Wanted is the share of Ge replaced by Si at which the volume per atom of Ge (diamond) comes to 23.27 Å³, give or take 0.20 Å³. The answer comes from calculations with revTPSS in VASP. Runs are possible only at 0, 37.5, 62.5, 75 and 100 %.

The first run, at 62.5 %, gives 21.15 Å³.
This is below the target. To learn which way to go, a second run is made at 75 %. It gives 20.79 Å³.
This moved the result away from the target. The next run goes the other way, to 37.5 %, and gives 21.93 Å³.
The result is still short of the target, though it moved the right way. The next run, at 0 %, gives 23.24 Å³.
This meets the target of 23.27 Å³. The search took four runs.

All runs are listed below in the order they were made.

| share replaced (%) | volume per atom (Å³) |
|---|---|
| 62.5 | 21.15 |
| 75 | 20.79 |
| 37.5 | 21.93 |
| 0 | 23.24 |